**The minimum direct gap of Cd3SeS2 (Imm2) as a function of the thickness of a film with (100) faces**

A search was made for the thickness of a film with (100) faces at which the minimum direct gap of Cd3SeS2 (Imm2) equals 2.01 eV to within 0.03 eV, using r2SCAN as implemented in the unnamed code. Calculations are available only at 4.2, 6.3, 8.4 and 10.4 Å, so the search is confined to these settings.

The search begins at 4.2 Å, where the value is 2.42 eV. With the first run placed at one end of the range of settings and its result too high, the remaining candidates all lay on one side, and the following run, at 6.3 Å, gave 2.06 eV. A further step in the same direction, to 8.4 Å, yields 1.99 eV. This is close enough to the target of 2.01 eV, and the search ended after three runs.